The question: at which pressure does the lattice parameter a of Na4MnSN2 (P4/mmm) reach 3.6961 Å, within 0.0030 Å? We answer it with r2SCAN calculations in VASP 6.6.1. The available settings are 0, 1.5, 3, 4.5 and 6 GPa. No other values can be run.

We start at 0 GPa. The result is 3.7104 Å. The current result is too high. We know that pressure usually shortens the lattice parameters. So we move to 3 GPa. The result there is 3.6825 Å. The linear estimate from the last two runs is about 1.5 GPa. We take 1.5 GPa, the closest available setting. The result is 3.6966 Å. The tolerance is met, and no further run is needed.